# Which biaxial strain in the (001) plane gives SrLi2Nb2O7 (I4/mmm) the wanted strain normal to the plane

I looked for the biaxial strain in the (001) plane at which the strain normal to the plane of SrLi2Nb2O7 (I4/mmm) comes to 1.499 %, within 0.300 %, using PBE in the unnamed plane-wave code. We can only run the calculations at -2, -1, +1 and +2 %.

At +1 %, the first run gives -1.281 %. The value so far is too low. Since a crystal that is stretched in a plane usually gets thinner across it, the next run was -1 %, which gave 1.334 %. This meets the target of 1.499 % within the tolerance, and the search stops after two runs.